At what pressure does ScAlN2 (P3m1) reach a change in volume per atom of -9.402 %, to within 0.500 %? To find out, we run PBEsol calculations in the unnamed code at several settings. You can choose from 5, 10, 15 and 20 GPa. Other settings cannot be run.

At 15 GPa, the first calculation comes out at -11.590 %. We are below the target, but one run does not give us a slope. At 10 GPa, the next run gives -9.697 %. This meets the target within the tolerance. The search took two runs in total.